Search for the pressure at which Zn6AgAu (R-3m) reaches a target volume per atom

Runs with PET-OMat-S in UPET determine at which pressure the volume per atom of Zn6AgAu (R-3m) comes to 14.5 Å³, within 0.1 Å³. The available settings are limited to 0, 2.5, 5 and 7.5 GPa.

First run at 0 GPa: 15.6 Å³. So far the result is too high, and because pressure lowers the volume per atom, the search moves to 2.5 GPa: 15.2 Å³.

A linear estimate through the last two results gives about 6.9 GPa. Nearest available is 7.5 GPa: 14.5 Å³. This is within the tolerance. The search is complete after three runs.

The runs, in the order in which they were carried out, are as follows.

| pressure (GPa) | volume per atom (Å³) |
|---|---|
| 0 | 15.6 |
| 2.5 | 15.2 |
| 7.5 | 14.5 |